This section determines, by LDA calculations in GPAW, the thickness of a film with (11-20) faces for which the electron affinity of ZnS (wurtzite) is 3.85 eV, within 0.01 eV. These calculations used structures relaxed in advance with PBEsol. The admissible settings for a run are limited to 5.7, 7.6, 9.5 and 11.3 Å.

At 11.3 Å, the first run yields 3.90 eV. At the limit of the range the value obtained was higher than required. The search therefore moves inward to 9.5 Å, for which the calculation gives 3.85 eV. This result lies within the tolerance, and the search ended.